### Isotropic strain required for a target band gap in GaSb (zinc blende)

The question is which isotropic strain brings the band gap of GaSb (zinc blende) to 0.65 eV, with a tolerance of 0.02 eV. It is answered with r2SCAN calculations in the unnamed code. No runs can be made at settings other than -3, -2.5, -2, -1.5, -1, -0.5 and 0 %.

The first run, at 0 %, gives 0.41 eV. Starting from an extreme setting gave a value that is too low. That leaves settings on one side only, and the next run, with −0.5 %, gives 0.53 eV. A linear estimate based on the last two runs gives roughly −1.00 %. The next run uses −1 %, nearest to that, and yields 0.64 eV. The value falls inside the tolerance, which ends the search.